The goal was to identify which of 11 films that contain indium has an ionisation energy of 4.520 eV to within 0.070 eV. For this purpose, the ionisation energy was calculated with PBEsol+D3(BJ) in SIESTA, one candidate after another. Structural relaxation had been carried out separately with PBE before the properties were computed.

The table below lists the band gap of each candidate, as known from earlier calculations.

| candidate | crystal structure | film | band gap (eV) |
|---|---|---|---|
| GaIn2SbAs2(010) | Imm2 | 6.5 Å | 0.3 |
| GaInAsP(11-20) | R3m | 6.2 Å | 0.5 |
| GaIn3N4(010) | Cm | 5.2 Å | 0.4 |
| AlInAs2(11-20) | R3m | 6.3 Å | 0.5 |
| InSb(10-10) | wurtzite | 16.1 Å | 0.3 |
| In2SeS2(100) | C2 | 14.8 Å | 0.5 |
| GaInP2(11-20) | R3m | 6.1 Å | 0.6 |
| GaInO3(100) | C2/m | 19.4 Å | 1.4 |
| AlInCdO4(11-20) | R3m | 8.4 Å | 1.1 |
| In5As2P3(11-20) | R3m | 8.6 Å | 1.1 |
| AlInHgO4(11-20) | R3m | 8.4 Å | 1.1 |

Among films that contain indium, earlier results indicate that a larger band gap is mostly accompanied by a higher ionisation energy. This relation was used to select the next candidate.

The search started with In5As2P3(11-20), whose ionisation energy comes out as 5.033 eV.

As the value lies above the target, the search continued with GaInP2(11-20), which has a smaller band gap of 0.6 eV and gives 5.226 eV.

The result for GaInP2(11-20) did not follow the expected trend and moved away from the target, a reminder that the band gap is not all that matters. The search went on from there. As the value lies above the target, the search continued with GaIn2SbAs2(010), which has a smaller band gap of 0.3 eV and gives 4.487 eV.

This candidate is accordingly the crystal in question, which brought the search to an end.